The question for Ge3Sn3N8 (R-3m) is at which biaxial strain in the (11-20) plane its mean nearest-neighbour distance reaches 1.966 Å, within 0.002 Å. We are answering it with PBEsol calculations in VASP. For now, the set of settings we can run is limited to -2, -1, 0, +1 and +2 %.

First up is the run at 0 %, which gives 1.976 Å. So far the result is too high. Since stretching a crystal usually moves its atoms apart, we moved to -1 % next, and that gave 1.965 Å. That result falls inside the tolerance, which completes the search. By interpolation between the runs, exactly 1.966 Å lies at about -0.91 %.